Finding the pressure that gives ZnSnS2 (P-6m2) a chosen lattice parameter c

This search looks for the pressure that gives ZnSnS2 (P-6m2) a lattice parameter c of 16.611 Å ± 0.040 Å. The runs are made with rev-vdW-DF2 in VASP 6.6.1. Runs are possible only at 0, 0.5, 1 and 1.5 GPa.

At 0 GPa, the first calculation gives 17.250 Å. So far the value is too high. It is known that pressure usually shortens the lattice parameters. This points to 0.5 GPa as the next setting. The result is 16.885 Å.

The linear estimate from the last two runs is about 0.88 GPa. The next run uses the nearest available setting, 1 GPa, and gives 16.623 Å. The result is close enough to the target. No further runs are needed.